The question addressed here is which share of Sb replaced by Bi yields a volume per atom of 16.167 Å³ for B2SbAs (P-4m2), within 0.060 Å³. It is answered by PET-OMat-S calculations in UPET. The set of settings for which runs are possible is limited to 0, 25, 50, 75 and 100 %.

Starting at 75 %, the calculation yields 17.005 Å³. A second run is required because the first value lies above the target and a single point does not indicate the direction. At 100 %, 17.301 Å³ is obtained. A linear estimate from the last two runs places the target at about 4 %. The calculation is therefore performed at 0 %, the closest available setting, and yields 16.154 Å³. The target value, 16.167 Å³, is thus reached within the tolerance, and the search was stopped.